# Adjusting pressure to reach a set lattice parameter a for ZnCdSeS (P3m1)

The pressure is sought at which ZnCdSeS (P3m1) has a lattice parameter a of 4.003 Å (tolerance 0.007 Å). Runs are done with Stillinger-Weber in LAMMPS. The search is confined to 0, 1, 2 and 4 GPa, since runs are possible at these settings only.

A first run at 0 GPa gives a value of 4.064 Å. The result so far is too high, and pressure usually shortens the lattice parameters. On that basis the search continues with 1 GPa, which returns 4.044 Å. Fitting a straight line to the last two results puts the target near 3.0 GPa. A run at 4 GPa, the nearest available setting, yields 3.987 Å. The target is between the runs at 1 GPa and 4 GPa, so 2 GPa follows and returns 4.024 Å. Outcome: no setting found. The results for the neighbouring settings 2 GPa and 4 GPa enclose the target, 4.003 Å, but each lies outside the tolerance. Of the two, 4 GPa comes closest with 3.987 Å, and interpolating linearly gives the target at roughly 3.1 GPa.